Among 13 crystals of space group P4/mmm, we looked for a shear modulus of 22 GPa to within 3 GPa, calculating one candidate at a time with SevenNet-0 in SevenNet.

Earlier calculations had given the volume per atom for every candidate, as shown in the following table.

| candidate | volume per atom (Å³) |
|---|---|
| Ba3ZrHf2O9 | 15.02 |
| NaAgO | 16.26 |
| GdYN2 | 15.24 |
| Zr3AlIn2 | 21.39 |
| TaNb2Ru3 | 16.20 |
| Co6NiPt | 11.53 |
| NbVZn6 | 14.87 |
| In2TeSe | 28.79 |
| Zr2TeN | 19.21 |
| Zr2CN | 12.75 |
| Ba2CoNiO5 | 14.22 |
| SrCaSn2O6 | 13.67 |
| Ba2Sn3PbO9 | 14.48 |

Earlier results had shown that, for crystals of space group P4/mmm, the volume per atom and shear modulus mostly move in opposite directions, a larger volume per atom going with a lower shear modulus. This informed the choice.

1. First calculated was Ba2CoNiO5, with a shear modulus of 38 GPa.
2. Since the result was too high, we chose NaAgO, with a larger volume per atom (16.26 Å³). Its result was 26 GPa.
3. The value was above the target. We moved to a larger volume per atom and took Zr2TeN (19.21 Å³), which gave 60 GPa.
4. This went the wrong way for Zr2TeN, contrary to the rule of thumb. Clearly the volume per atom did not account for everything, and the search continued. Since the result was too high, we chose Zr3AlIn2, with a larger volume per atom (21.39 Å³). Its result was 20 GPa.

The result was within the tolerance, and the search ended with this crystal.